We run VASP with PBEsol on Si3Ge3N8 (P-6) and change the biaxial strain in the (0001) plane until the band gap lands on 2.9 eV, within 0.1 eV. The runs are limited to -1.2, 0, +1.2 and +2.4 %, and nothing in between.

The first run, at +2.4 %, gives 2.6 eV.

Starting at an end of the range, we get a value that is too low. That leaves one direction to search in. 0 % comes next and gives 3.2 eV.

A straight line through the last two runs hits the target at about +1.2 %. The nearest setting we can use is +1.2 %, and it gives 2.9 eV.

Close enough: the result sits within the tolerance, so the search ends here.